In this part we want to find which of 9 crystals that contain tungsten has a minimum direct gap of 2.548 eV, within 0.050 eV. The minimum direct gap is calculated for one candidate at a time with PBE in CP2K. The geometries were relaxed first, using rev-vdW-DF2, and then kept fixed for these calculations.

The table below lists the mean atomic mass of each candidate, which we already know.

| candidate | mean atomic mass (u) |
|---|---|
| WMo2Se2S4 (P3m1) | 73.55 |
| WMoO6 (Pm) | 46.97 |
| WTe2 (P6_3/mmc) | 146.35 |
| WMo2Se6 (P3m1) | 94.40 |
| WMoTe4 (P-3m1) | 131.70 |
| HgWTeO6 (P-42_1m) | 67.56 |
| WS2 (P6_3/mmc) | 82.65 |
| WMo2Te6 (P3m1) | 126.82 |
| WMoTe4 (Cm) | 131.70 |

Previous results for crystals that contain tungsten suggest that the mean atomic mass and the minimum direct gap tend to move in opposite directions: a higher mean atomic mass mostly means a smaller minimum direct gap. We let this guide our choice.

For WMo2Te6, our first candidate, we get a minimum direct gap of 0.984 eV. This is too low, so next we tried a crystal with a lower mean atomic mass: HgWTeO6, whose mean atomic mass is 67.56 u. It gives 2.523 eV. So this is the crystal we were looking for.